## Search for the strain along [0001] under uniaxial stress that gives Pt2Si (P-62m) a target mean nearest-neighbour distance

The question is at which strain along [0001] under uniaxial stress the mean nearest-neighbour distance of Pt2Si (P-62m) reaches 2.4235 Å, within 0.0009 Å. Calculations with PBE in Quantum ESPRESSO 7.5 answer it. No runs can be made at settings other than 0, +1.2, +2.4 and +3.6 %.

At 0 %, the first run gives 2.4289 Å. Run 1 used the outermost setting. The value was above the target. Settings past this end do not exist. The search therefore continues inward with +2.4 %. This run gives 2.4174 Å.

A straight line through the last two runs reaches the target at about +1.1 %. The nearest available setting is +1.2 %. It gives 2.4232 Å. The condition is fulfilled. No further runs are needed.